The question here is which share of Ge replaced by C sets the volume per atom of GeSn (zinc blende) to 19.407 Å³, within 0.700 Å³, and we answer it with PBE calculations in GPAW. The available settings are 0, 25, 50, 75 and 100 %, and no others.

At 25 %, the first run yields 26.006 Å³. The result exceeds the target, but one run alone does not indicate the direction. A second run at 0 % gives 29.871 Å³. A linear estimate from the last two runs places the target near 68 %. We run at 75 %, the closest setting available, and obtain 19.320 Å³. With this value inside the tolerance, no further run is needed.